Among 10 crystals of space group P3m1, I looked for one with a basal-plane lattice thermal conductivity at 300 K of 34.4 W/(m K), give or take 2.0 W/(m K). Each candidate was calculated separately with PET-OMat-S in UPET 0.3.1. For each candidate, the mean atomic mass is already available:

| candidate | mean atomic mass (u) |
|---|---|
| ZnCd5Te4Se2 | 107.98 |
| Ga2BSbAs2 | 70.31 |
| Si3Ge | 39.22 |
| AlGaSbP | 62.36 |
| GaIn3P4 | 67.26 |
| SrMg2AsP | 48.43 |
| GaInP2 | 61.62 |
| Ga2InSbAs2 | 87.64 |
| Al4AsP3 | 34.47 |
| MgZnSe2 | 61.91 |

For crystals of space group P3m1, earlier results suggest that those with a higher mean atomic mass mostly have a lower basal-plane lattice thermal conductivity at 300 K. That helps narrow down which candidate to try.

The first calculation is for Si3Ge. It gives 71.7 W/(m K).

Too high. Moving to a higher mean atomic mass, the next candidate is Ga2BSbAs2 (70.31 u), which gives 32.5 W/(m K).

This one meets the target of 34.4 W/(m K), so the search ends here after two runs.